### Finding the share of Ge replaced by C at which SiGe (zinc blende) reaches a given volume per atom

In this exercise we look for the share of Ge replaced by C at which SiGe (zinc blende) has a volume per atom of 18.80 Å³, within 0.60 Å³. The calculations are done with PBE in GPAW. In this exercise the calculations can be carried out only at the settings 0, 25, 50, 75 and 100 %, so the answer must be chosen from among these values.

The first run, at 50 %, gives 15.39 Å³. The result falls short of the target. To learn which way to go, we add a run at 75 %, which yields 12.94 Å³.

If the last two results are joined by a straight line, the target falls at about 15 %. We calculate at 25 %, the available setting nearest to it, and get 18.60 Å³. The result lies within the tolerance, and the search for 18.80 Å³ is complete after three runs.